This section searches 14 crystals of three elements for a maximum zone-centre phonon frequency without LO shift of 583 cm⁻¹ ± 20 cm⁻¹. Calculations use vdW-DF-cx in SIESTA 5.4.2, one candidate at a time.

The table lists the volume per atom of every candidate, taken from earlier calculations.

```
candidate         structure  volume per atom (Å³)
HfWN2                 P-6m2                  10.8
ZrTiGe2              P4/mmm                  18.9
KTaS3                   R3c                  22.5
HgPbTe2                R-3m                  30.8
GeSnPb2               P-4m2                  35.9
TiGeO3     cubic perovskite                  11.5
InWO4                  Cmmm                  12.3
Li2CuSb             Heusler                  15.6
Sc2Br3F3                 R3                  22.1
LiMgCd         half-Heusler                  21.7
CaSiF6                Fm-3m                  15.6
Sc5InN6              P4/mmm                  11.6
GaCuS2                 R-3m                  19.6
ZnSnTe2                P4mm                  30.1
```

Trend used for selection, valid for crystals of three elements: a larger volume per atom usually goes with a lower maximum zone-centre phonon frequency without LO shift, according to earlier results. The first candidate is ZrTiGe2. Its maximum zone-centre phonon frequency without LO shift is 280 cm⁻¹. This is too low, so a crystal with a smaller volume per atom is next: TiGeO3, with 11.5 Å³. It gives 578 cm⁻¹. This crystal fits the search, which ends after two runs.